CdS (wurtzite): adjusting strain along [0001] under uniaxial stress to reach a set transverse strain

We looked for the strain along [0001] under uniaxial stress at which CdS (wurtzite) has a transverse strain of −0.3 %, to within 0.1 %, using AM05 in VASP. Calculations could be set up at -2, -1, +1 and +2 % and at no other settings.

The search began at −1 %. The result was 0.3 %.

Because a crystal that is stretched in one direction usually shrinks across it and the last result was too high, the next setting followed directly: +1 %. Its run gave −0.3 %.

That result met the target of −0.3 %, and no further runs were made.